The aim was to find, among 8 crystals that contain rubidium, one whose effective hole mass is 1.9 mₑ to within 0.1 mₑ, calculating candidates one after another with WC in SIESTA 5.4.2.

The table below lists the minimum direct gap of each candidate, as known from earlier calculations.

```
candidate   structure  minimum direct gap (eV)
RbLiCu2Te2      P-3m1                    0.891
RbClO3            R3m                    4.608
Rb2LiLuCl6       R-3m                    5.071
RbLaSe2          R-3m                    2.492
RbBiO2           R-3m                    1.482
RbInS2         I4/mcm                    2.125
Rb2CaH4        I4/mmm                    3.166
Rb2KBiF6        Fm-3m                    4.859
```

Earlier results for crystals that contain rubidium show that those with a larger minimum direct gap mostly have a larger effective hole mass, which guides the choice among these candidates. We started with RbLiCu2Te2, which gives 0.2 mₑ. The result is under the target, so the next choice was Rb2KBiF6, with its larger minimum direct gap of 4.859 eV. It gives 1.8 mₑ. That is close enough to the target, 1.9 mₑ, and the search ends with this crystal after two runs.